The aim is the biaxial strain in the (100) plane giving YScSb4 (Amm2) a volume per atom of 25.52 Å³, within 0.03 Å³, found by PET-OMat-S calculations in UPET. The runs are restricted to -3.6, -2.4, -1.2 and 0 %.

Initially, at 0 %, the value is 26.03 Å³. The value so far is too high. Since stretching a crystal usually gives it more volume, the next run uses −2.4 %, which gives 25.70 Å³. A straight line through the last two runs reaches the target at about −3.7 %, and the nearest available setting, −3.6 %, gives 25.53 Å³. This meets the target within the tolerance and concludes the search.

The runs described above are listed below in the order performed.

| strain (%) | volume per atom (Å³) |
|---|---|
| 0 | 26.03 |
| −2.4 | 25.70 |
| −3.6 | 25.53 |